Biaxial strain in the (0001) plane required for a chosen strain normal to the plane in InN (wurtzite)

The aim is to find the biaxial strain in the (0001) plane at which InN (wurtzite) has a strain normal to the plane of -1.3 % to within 0.2 %, using PBEsol in Quantum ESPRESSO. Only -3, -1.5, +1.5 and +3 % can be used as settings for the runs.

At -3 % the result is 2.3 %. Because a crystal that is stretched in a plane usually gets thinner across it, a result that is too high calls for a move towards +1.5 %. That run gives -1.2 %. That is within the tolerance of the target, so the search stops here.